Which pressure brings the mean nearest-neighbour distance of Na2Te (antifluorite) to 3.1780 Å, give or take 0.0100 Å? The calculations below, done with PET-OMat-S in UPET, settle it. Settings other than 0, 2, 4 and 6 GPa could not be run, so only those values are covered.

First try: 2 GPa, which gives 3.0852 Å. Here the physics helps: pressure usually brings the atoms closer together. With the current value too low, the search moves to 0 GPa, giving 3.1763 Å. Close enough: the result is within tolerance, and two runs were needed in total.